We want the mean nearest-neighbour distance of AlN (wurtzite) to be 1.793 Å, within 0.003 Å. The question is which thickness of a film with (10-10) faces gives this. Calculations with PBEsol in VASP 6.6.1 answer it. A calculation is possible at 5.4, 8.1, 10.8 and 13.5 Å, but at no other setting.

The first run is at 10.8 Å. It gives 1.840 Å. We are too high, but one run cannot show the way. The next run is at 8.1 Å. It gives 1.823 Å. The last step went the right way, but not far enough. So the next run is at 5.4 Å, further on. It gives 1.795 Å. This meets the target of 1.793 Å within the tolerance. The search took three runs.